A search over the pressure for a given density of Zn4TeSe2S (Pmm2)

The exercise asked at which pressure the density of Zn4TeSe2S (Pmm2) reached 5.146 g/cm³, within 0.010 g/cm³. Calculations with WC in SIESTA were used to answer it. The available settings were 0, 1, 2 and 4 GPa, and no calculations were made between or beyond them.

A first run was made at 2 GPa. It gave 5.298 g/cm³. Given a value that was too high, and given that pressure raises the density, the search moved to 0 GPa. The calculation returned 5.142 g/cm³. The result was close enough to 5.146 g/cm³, within the tolerance, and the search stopped here.